The task is to find the strain along [1-100] under uniaxial stress at which Ti2AlC (P6_3/mmc) has a density of 4.109 g/cm³, within 0.004 g/cm³. Calculations with r2SCAN in VASP 6.6.1 provide the answer. For this task, you pick your runs from -3, -2, -1 and 0 % and from nothing else.

A first calculation at 0 % gives 4.030 g/cm³.

The current value is too low. From physics we know that stretching a crystal usually lowers its density, so -2 % is the sensible next choice. It yields 4.084 g/cm³.

A straight line through the two latest points meets the target at roughly -2.9 %. At -3 %, the nearest setting, the result is 4.111 g/cm³.

That meets the target within the tolerance. The search ends here, after three runs.

The table below lists every run described above, in the order in which they were made.

| strain (%) | density (g/cm³) |
|---|---|
| 0 | 4.030 |
| -2 | 4.084 |
| -3 | 4.111 |